A target minimum direct gap among crystals that contain gallium

This exercise looks for a minimum direct gap of 1.731 eV, within 0.070 eV, among 12 crystals that contain gallium. Candidates are run one after the other with WC in SIESTA.

The table below lists the volume per atom of each candidate from earlier calculations.

```
candidate,structure,volume per atom (Å³)
GaInO3,R3c,11.23
ScGa2InS6,R3,19.93
Ga2AsP,Cm,21.81
GaAl3As4,R3m,23.27
AlGaCu2S4,I-4,18.53
Ga2O3,R-3c,9.88
Al2GaAsP2,P3m1,21.51
ScGaN2,P-4m2,12.96
Ga2HgSe4,I-4,25.98
ScGaN2,R-3m,10.43
GaAl3N4,Pmm2,10.25
AlGa2As3,Cm,23.24
```

The search is guided by earlier results for crystals that contain gallium: where the volume per atom is larger, the minimum direct gap is mostly smaller.

The search begins with AlGa2As3, which gives 0.682 eV. The result falls short of the target. We pick a crystal with a smaller volume per atom, ScGaN2 (P-4m2) at 12.96 Å³, and obtain 2.771 eV. Drawing a straight line through the last two results gives a volume per atom of about 18.08 Å³ for the target. Next, then, is AlGaCu2S4 (18.53 Å³), with 1.412 eV. The search ends without a match. Based on the results so far and the search rule, the wanted crystal should have a volume per atom between 12.96 Å³ and 18.53 Å³, but none of the untried candidates falls in that range. The closest result came from AlGaCu2S4, with 1.412 eV.